I am searching 12 sheets that contain germanium for an in-plane Young's modulus of 52.6 N/m, within 4.0 N/m, calculating one candidate at a time with PET-MAD-S 1.6 in UPET.

Listing the mean nearest-neighbour distance of each candidate, taken from calculations done before:

| candidate | mean nearest-neighbour distance (Å) |
|---|---|
| GeSnTe4 | 2.865 |
| GeSnSe4 | 2.611 |
| GeSnI2F2 | 2.688 |
| GeSnO4 | 1.950 |
| GeSiC2 | 1.802 |
| GeSb2Te4 | 2.989 |
| GeBi2Te4 | 3.021 |
| Sc2GeTe4 | 2.853 |
| SiGe3C4 | 1.820 |
| GeC | 1.860 |
| Si3GeC4 | 1.794 |
| GeSnS4 | 2.458 |

Among sheets that contain germanium, a larger mean nearest-neighbour distance has mostly gone with a lower in-plane Young's modulus in earlier results, so I let that guide the choice. For GeSnTe4, the first candidate, the result is 23.6 N/m. Too low. I moved to GeSnSe4, whose mean nearest-neighbour distance is smaller (2.611 Å), and got 51.7 N/m. That matches 52.6 N/m within tolerance, so I have my crystal.